Using r2SCAN in VASP 6.6.1, we calculate the electron affinity of 12 films with (001) faces one by one until one reaches 2.61 eV within 0.10 eV. Before these calculations, we relax the crystal structures with LDA.

The table below lists the band gap of every candidate from earlier calculations.

```
candidate,crystal structure,film,band gap (eV)
BaSrSnO4(001),–,"13 Å, Sr at the surface",3.5
Ba2SnO4(001),–,"13 Å, Ba at the surface",3.2
RbKF2(001),–,"11 Å, K at the surface",6.1
Si5Se2O8(001),–,"9 Å, Se at the surface",2.8
Fe3Te2S4(001),–,"8 Å, Te at the surface",0.4
Ba2SrS3(001),–,"9 Å, Ba at the surface",2.3
Ti3O5(001),Cmcm,4.9 Å,1.2
RbAgF2(001),–,"11 Å, Ag at the surface",2.3
HfO2(001),rutile,8.0 Å,3.8
LaTaO4(001),P2_1/c,7.6 Å,4.5
ZrHfO4(001),P2_1/c,10.7 Å,4.2
SrS(001),rock salt,14.8 Å,2.8
```

Earlier work on films with (001) faces shows the electron affinity mostly falling as the band gap rises, so candidates with a larger band gap are expected to have a smaller electron affinity. The search starts with Si5Se2O8(001) and yields 4.00 eV. Too high. The next candidate, ZrHfO4(001), has a larger band gap (4.2 eV) and yields 2.67 eV. That matches the target of 2.61 eV, and the search stops after two runs.